Using r2SCAN in GPAW, we search for the share of Ge replaced by Al at which the density of states near the Fermi level of TiSiGe (Fdd2) equals 0.399 states/eV per atom within 0.020 states/eV per atom. Only the settings 0, 25, 50, 75 and 100 % are available for runs.

The first run, at 0 %, gives 0.334 states/eV per atom. Result of the first run: too low, at the end of the range of settings. The search therefore continues on the one remaining side, with 50 %, which gives 0.505 states/eV per atom. The last two runs, joined by a straight line, point to about 19 %. The nearest setting available is 25 %, which gives 0.412 states/eV per atom. This is within tolerance of the target, so the search ends.